At which pressure does the band gap of Sr2TiSnO6 (P4/mmm) come to 3.10 eV, within 0.01 eV? We answer this with PBEsol calculations in GPAW 26.7.0. Runs are available at 0, 3, 6 and 9 GPa and at no other setting.

A first calculation at 0 GPa gives 2.93 eV. Because the first run sits at an extreme setting and falls short of the target, every remaining candidate lies on one side of it. The next run uses 3 GPa and yields 2.99 eV. The last two runs define a straight line that hits the target at about 8.5 GPa. We calculate at the nearest available setting, 9 GPa, which gives 3.10 eV. This falls inside the tolerance, and no further run is needed.